**Looking for the biaxial strain in the (0001) plane that gives LaSb5O12 (R-3m) the wanted band gap**

This search looks for the biaxial strain in the (0001) plane that brings the band gap of LaSb5O12 (R-3m) to 2.968 eV (tolerance 0.006 eV). Calculations use LDA in CP2K. The crystal structures were relaxed beforehand with PBEsol. The available settings are limited to 0, +0.5, +1 and +1.5 %, and the answer must be sought among these.

We started at 0 % and got 3.001 eV.

Since the first run already used an extreme setting and its value was too high, the search can only move one way. +0.5 % is next and gives 2.968 eV. Close enough to 2.968 eV, so we're done.